The effective electron mass of crystals of three elements: a targeted search

This page records a search among 16 crystals of three elements for an effective electron mass of 0.273 mₑ (tolerance 0.020 mₑ). Each candidate was calculated individually with PBE+D3 as implemented in GPAW. The following table lists the band gap of each candidate, taken from earlier calculations.

```json
[
  {"candidate": "CsBaI3", "structure": "cubic perovskite", "band gap (eV)": 3.6},
  {"candidate": "Al4SbAs3", "structure": "Amm2", "band gap (eV)": 0.8},
  {"candidate": "AlBN2", "structure": "P-6m2", "band gap (eV)": 2.3},
  {"candidate": "CsGeBr3", "structure": "R3m", "band gap (eV)": 1.0},
  {"candidate": "Mg3ZnSe4", "structure": "P4/mmm", "band gap (eV)": 0.3},
  {"candidate": "Ga4Te3S", "structure": "P3m1", "band gap (eV)": 0.5},
  {"candidate": "AlInO3", "structure": "R-3c", "band gap (eV)": 2.1},
  {"candidate": "CsSrI3", "structure": "cubic perovskite", "band gap (eV)": 3.7},
  {"candidate": "Ca2PI", "structure": "R-3m", "band gap (eV)": 1.6},
  {"candidate": "InAlN2", "structure": "P3m1", "band gap (eV)": 0.9},
  {"candidate": "AlInS3", "structure": "R32", "band gap (eV)": 1.4},
  {"candidate": "Na3I2Cl", "structure": "P-3m1", "band gap (eV)": 3.4},
  {"candidate": "SrClF", "structure": "P4/nmm", "band gap (eV)": 5.9},
  {"candidate": "ZnSiN2", "structure": "R3m", "band gap (eV)": 0.7},
  {"candidate": "CdHgI4", "structure": "P-4m2", "band gap (eV)": 1.6},
  {"candidate": "In2SeS", "structure": "P6_3mc", "band gap (eV)": 0.5}
]
```

Among crystals of three elements, a larger band gap has in earlier results mostly gone together with a larger effective electron mass, and the search makes use of this.

1. The value obtained for Mg3ZnSe4, the starting candidate, is 0.244 mₑ.
2. The value lies below the target. Ga4Te3S, whose band gap is larger at 0.5 eV, is therefore calculated next and gives 0.224 mₑ.
3. The result for Ga4Te3S does not follow the expected trend and moves away from the target. The band gap is therefore only a partial guide, and further candidates are considered. As the result falls short of the target, the search moves to a larger band gap. The next candidate, InAlN2 (0.9 eV), yields 0.144 mₑ.
4. Against the rule of thumb, InAlN2 takes the result further from the target. This indicates that the band gap does not account for everything, and the search is continued. To raise the result, a candidate with a larger band gap is needed. AlInO3, at 2.1 eV, gives 0.272 mₑ.

Since the value is within the tolerance, this crystal is identified as the one sought, and no further candidates need to be examined.